### Adjusting the thickness of a hydrogen-capped film with (10-10) faces to set the band gap of SiC (wurtzite)

The aim here is to find the thickness of a hydrogen-capped film with (10-10) faces at which SiC (wurtzite) has a band gap of 3.51 eV, to within 0.04 eV, using HSE06@PBE in GPAW 26.7.0. The structures used here come from a prior relaxation with PBE. Runs can be carried out at 5.4, 10.7, 16.1 and 21.4 Å but not in between or beyond these settings.

Our first run is at 21.4 Å and gives 3.42 eV. Next came 10.7 Å, which gave 3.75 eV. It was chosen because the first run, made at the outermost setting, had produced a value that was too low, leaving only the settings on one side. Because the target sits between the values at 10.7 Å and 21.4 Å, we choose 16.1 Å next and obtain 3.52 eV. Since this lies within the tolerance, no further runs are needed.